### Finding the share of Y replaced by Lu that gives NaYS2 (R-3m) a target mean nearest-neighbour distance

For NaYS2 (R-3m), find the share of Y replaced by Lu that gives a mean nearest-neighbour distance of 2.7237 Å, to within 0.0010 Å. You compute each setting with PBEsol in VASP. You can run the calculation only at 0, 33.3, 66.7 and 100 %.

The first run, at 33.3 %, gives 2.7338 Å. This lies too high. To learn which way the value moves, a second run at 100 % follows, giving 2.7202 Å. The runs at 33.3 % and 100 % enclose the target. The next run, at 66.7 % in between, yields 2.7231 Å. With this result the search is complete.